**Tantalum-doped crystals screened for a given change in volume per atom**

It is to be determined which of 13 tantalum-doped crystals reaches a change in volume per atom of 0.273 %, with a tolerance of 0.050 %. The calculations are run one candidate at a time in LAMMPS, with EAM. Values of distance to the site's neighbours, known for each candidate from previous calculations, are summarised in the following table.

| candidate | crystal structure | defect | mean distance to neighbours (Å) |
|---|---|---|---|
| W3Mo2 | I4/mmm | Ta-doped, cell of 25 atoms | 2.742 |
| TiMo7 | Cmmm | Ta-doped, cell of 32 atoms | 2.735 |
| WMo | C2/m | Ta-doped, cell of 24 atoms | 2.743 |
| Ti | hcp | Ta-doped, cell of 36 atoms | 2.924 |
| ZrMo2 | cubic Laves | Ta-doped, cell of 24 atoms | 3.152 |
| Zr2Ni | I4/mcm | Ta-doped, cell of 24 atoms | 3.088 |
| TiMo3 | Pm-3n | Ta-doped, cell of 32 atoms | 2.959 |
| Ni | fcc | Ta-doped, cell of 27 atoms | 2.530 |
| TiAg | P4/nmm | Ta-doped, cell of 32 atoms | 2.912 |
| Mo | bcc | Ta-doped, cell of 32 atoms | 2.733 |
| W2Mo | I4/mmm | Ta-doped, cell of 27 atoms | 2.746 |
| ZrTi2 | P-6m2 | Ta-doped, cell of 36 atoms | 2.961 |
| W | Pm-3n | Ta-doped, cell of 32 atoms | 2.855 |

Earlier results for tantalum-doped crystals show that those with a larger distance to the site's neighbours mostly have a smaller change in volume per atom. This was used to guide the choice of candidates.

Ta-doped WMo is calculated first, and its change in volume per atom comes out as 0.386 %. The value lies above the target, and a candidate with a larger distance to the site's neighbours is taken: Ta-doped W2Mo (2.746 Å), which gives 0.353 %. The result is above the target. Ta-doped W, whose distance to the site's neighbours is larger (2.855 Å), is calculated next, and 0.076 % is obtained. Search outcome: no match. According to the guiding rule and the values computed so far, the wanted crystal should have a distance to the site's neighbours in the range 2.746 Å to 2.855 Å. No candidate left untested falls within this range. The closest value, 0.353 %, was given by Ta-doped W2Mo.